The task is to find the biaxial strain in the (111) plane at which Si (diamond) has a strain normal to the plane of 0.48 %, give or take 0.10 %. We use PBE in CP2K 2026.2 and try one setting after another. Only -2.4, -1.2, +1.2 and +2.4 % are available as settings for the runs, and any answer must be chosen from among them.

We begin with a first run at -2.4 %, which gives 1.04 %.

Since the result so far is too high and since a crystal that is stretched in a plane usually gets thinner across it, the sensible next step is +1.2 %. Running it gives -0.47 %.

From a linear estimate based on the latest two runs, the target should be reached at about -1.1 %. We choose -1.2 % as the nearest setting and obtain 0.51 %.

This is close enough to 0.48 % to count as a match, so no further runs are needed. In total we made three runs.